A search for a given elastic constant C12 among crystals of space group P4/mmm

Which of 12 crystals of space group P4/mmm has an elastic constant C12 of 27 GPa, within 5 GPa? The elastic constant C12 is calculated with PBE in VASP, one candidate at a time. Before starting, look at the volume per atom of the candidates, which earlier calculations provide:

```
candidate  volume per atom (Å³)
GaBi                       26.7
Ag2ClF                     18.9
VRuSi2                     12.8
Ba2TaInO6                  14.9
ZrHfCN                     12.3
SrHfAl2O6                  10.2
Zr2CN                      12.6
Zn2AlNi3                   12.1
NaLaPI                     30.4
CdHgS2                     21.3
Mg2TeS                     22.5
NaCuI2                     28.4
```

To pick the next candidate, we use a trend seen in earlier results for crystals of space group P4/mmm: a larger volume per atom mostly comes with a lower elastic constant C12.

First, ZrHfCN is calculated, giving 146 GPa. The result is too high, so the search moves to a larger volume per atom. For GaBi, with 26.7 Å³, the value is 25 GPa. That is within the tolerance, so this crystal is the answer, found after two runs.